Adjusting strain along [11-20] under uniaxial stress to reach a target uniaxial stress in GaIn3As3P (R3m)

Calculations with PBEsol in VASP 6.6.1 are used to find at which strain along [11-20] under uniaxial stress the uniaxial stress of GaIn3As3P (R3m) equals 2.2 GPa, within 0.2 GPa. Calculations are available only at -3, -1.5, +1.5 and +3 %.

At -1.5 %, the first calculation gives -1.2 GPa.

The value found up to this point is too low. More stretching needs more tensile stress, so the search moves to +3 %, where the result is 2.1 GPa. That is close enough to the target of 2.2 GPa, and the search stops here.